At what biaxial strain in the (0001) plane does the density of CuScO2 (P6_3/mmc) come to 4.51 g/cm³, within 0.01 g/cm³? This is answered by calculations with PBE, carried out in VASP 6.6.1. Within this data set, results can only be looked up at -3, -2, -1 and 0 %.

At 0 %, the first calculation gives 4.45 g/cm³. Because stretching a crystal usually lowers its density, a value that is too low tells us which side to search next. The next setting is −2 %, with a result of 4.59 g/cm³.

The last two runs define a straight line that meets the target at about −0.9 %. The nearest setting available is −1 %, where the calculation gives 4.52 g/cm³. That meets the target: at −1 %, the result is 4.52 g/cm³. The search took three runs.